Among 8 crystals of space group P-4m2 that contain sulfur, the aim is to find a crystal with a band gap of 1.53 eV, within 0.06 eV. The calculations use PBE+D3(BJ) in CP2K 2026.2 and treat one candidate at a time. The following table lists the volume per atom of each candidate, taken from earlier calculations.

```
candidate	volume per atom (Å³)
Mg2SeS	24.588
MgHgS2	24.354
CdHgTeS	30.262
ZnHgTeS	27.064
Zn2SeS	21.158
CdHgS2	25.722
Cd6SeS5	25.900
Hg6SeS5	26.745
```

Since earlier results for crystals of space group P-4m2 that contain sulfur show that those with a larger volume per atom mostly have a smaller band gap, the volume per atom of each candidate offered a guide to where its band gap would lie.

1. The first result is that of MgHgS2: 1.09 eV.
2. This is too low, so a crystal with a smaller volume per atom is next: Zn2SeS, whose volume per atom is 21.158 Å³. It gives 1.56 eV.

This matches the target of 1.53 eV, so the search stops with this crystal.